Finding a crystal with the right minimum direct gap among crystals that contain nitrogen

The task is to find, among 10 crystals that contain nitrogen, a crystal with a minimum direct gap of 2.125 eV, to within 0.070 eV, calculating one candidate at a time with PBE in CP2K. The crystal structures were relaxed beforehand with PBEsol, and these calculations start from those structures.

For every candidate the mean atomic mass is already known, and here it is:

```
candidate         mean atomic mass (u)
YSc3Ga2N6 (Cm)                    37.3
PbPN3 (Amm2)                      56.0
Sc2InN3 (P4/mmm)                  41.1
SrC2N2O2 (C2/c)                   24.5
TaInN2 (P3m1)                     80.9
Sc5AlN6 (C2/m)                    28.0
Sc2B3N5 (R3m)                     19.2
ScInN2 (R3m)                      46.9
ZnSiN2 (R3m)                      30.4
YAlGa2N4 (Pm)                     38.9
```

Earlier results for crystals that contain nitrogen show that a higher mean atomic mass mostly goes with a smaller minimum direct gap, and we use that to pick the next candidate.

1. Our first pick is Sc2InN3. It comes out at 0.354 eV.
2. We're below the target, so we pick Sc2B3N5, whose mean atomic mass of 19.2 u is lower. That gives 2.131 eV.

That matches the target of 2.125 eV, so this is the crystal the search was after.